## The band gap of crystals of space group P1 and the search for a given value

I searched 11 crystals of space group P1 for a band gap of 1.13 eV, allowing 0.10 eV. The calculations were made with PBE in VASP, one candidate after another. As a starting point, here are the mean nearest-neighbour distances of the candidates from earlier calculations.

| candidate | mean nearest-neighbour distance (Å) |
|---|---|
| Co2Ni2Si3Ge | 2.292 |
| Sc2Al3InN6 | 1.954 |
| Ba4SnPb3S8 | 2.835 |
| AlIn5AsP5 | 2.503 |
| LuScSiGeO7 | 1.775 |
| Al4Ga3InN8 | 1.929 |
| Sc2TaNbO8 | 2.000 |
| Mg5ZnHg2Se4S4 | 2.486 |
| LuGaAg2O4 | 2.074 |
| TlAgTeS | 2.627 |
| In4AsPO10 | 1.840 |

For crystals of space group P1, earlier results indicate that the band gap is mostly smaller where the mean nearest-neighbour distance is larger. The choice of candidates followed this.

1. The search began with Sc2Al3InN6, which gave 2.71 eV.
2. The result being too high, the next candidate was Co2Ni2Si3Ge, which has a larger mean nearest-neighbour distance (2.292 Å). It gave 0.00 eV.
3. A linear estimate from the last two results gives a mean nearest-neighbour distance of about 2.151 Å. The closest remaining candidate is LuGaAg2O4, with 2.074 Å, which gave 1.16 eV.

This is the crystal sought. The search took three runs in total.